Candidates among films with (110) faces that contain tungsten for a set work function

PBEsol calculations in VASP 6.6.1 are run on 10 films with (110) faces that contain tungsten, one at a time, until one shows a work function of 4.72 eV within 0.03 eV. From earlier calculations, the candidates have the following mean nearest-neighbour distances:

| candidate | crystal structure | film | mean nearest-neighbour distance (Å) |
|---|---|---|---|
| W2MoSi6(110) | Fmmm | 3.9 Å | 2.38 |
| TaVWSi6(110) | I4mm | 9.0 Å | 2.54 |
| TiV2W(110) | Heusler | 4.3 Å | 2.47 |
| WAs(110) | I4_1md | 5.9 Å | 2.51 |
| CuPt2W(110) | P4/mmm | 7.8 Å | 2.64 |
| RuW2(110) | – | 13 Å, Ru at the surface | 2.61 |
| W3Mo4(110) | C2/m | 8.6 Å | 2.60 |
| WP(110) | I4_1md | 3.4 Å | 2.38 |
| Ti2TaWN2(110) | P4mm | 6.5 Å | 2.04 |
| AgW4(110) | I4/mmm | 6.8 Å | 2.64 |

Earlier results for films with (110) faces that contain tungsten show that those with a larger mean nearest-neighbour distance mostly have a larger work function. This guides the choice. The first candidate is TaVWSi6(110), with a work function of 4.27 eV. The value is too low. Moving to a larger mean nearest-neighbour distance, we take CuPt2W(110), whose mean nearest-neighbour distance is 2.64 Å, and obtain 5.09 eV. A linear estimate from the last two results places the target near a mean nearest-neighbour distance of 2.59 Å. The closest candidate left is W3Mo4(110), at 2.60 Å, which yields 4.47 eV. Drawing a straight line through the last two points gives a mean nearest-neighbour distance of about 2.62 Å for the target. RuW2(110), with 2.61 Å, is the nearest remaining candidate and gives 4.70 eV. This crystal is the one that was looked for, so the search ends after four runs.